In this example we want to find the pressure at which the density of HfSn2Pb3O9 (P4/mmm) comes to 9.22 g/cm³, within 0.03 g/cm³. We answer this with calculations using PBE in SIESTA. Only 0, 2.5, 5 and 10 GPa are available as settings for the runs, and any answer must be chosen from among them.

To get started, we calculate at 0 GPa and obtain 9.08 g/cm³. Since the result so far is too low and since pressure raises the density, the sensible next step is 5 GPa. Running it gives 9.37 g/cm³.

A straight line through the last two runs reaches the target at about 2.4 GPa. The nearest setting available is 2.5 GPa, and it gives 9.23 g/cm³. The result lies within the tolerance, which means the search is finished. Reaching 9.22 g/cm³ took three runs.